Calculations with MS2 in GPAW are used to find the pressure for which Cs2AgSbCl6 (Fm-3m) attains a minimum direct gap of 2.489 eV, to within 0.003 eV. The calculations were carried out on structures that had already been relaxed with r2SCAN. The settings considered here are restricted to 0, 2, 4 and 6 GPa.

Starting at 0 GPa, the calculation gives 2.499 eV. The first calculation used the setting at one end of the range and gave a value above the target. The search was accordingly restricted to the remaining side, where 4 GPa yielded 2.439 eV.

The results at 0 GPa and 4 GPa enclose the target. A run at 2 GPa, between the two, gives 2.482 eV. The results for 0 GPa and 2 GPa lie on either side of 2.489 eV, and no other settings are available between them. Since both miss the tolerance, the search is concluded without success. The closer result, 2.482 eV, belongs to 2 GPa, and a linear estimate places the target near 1.2 GPa.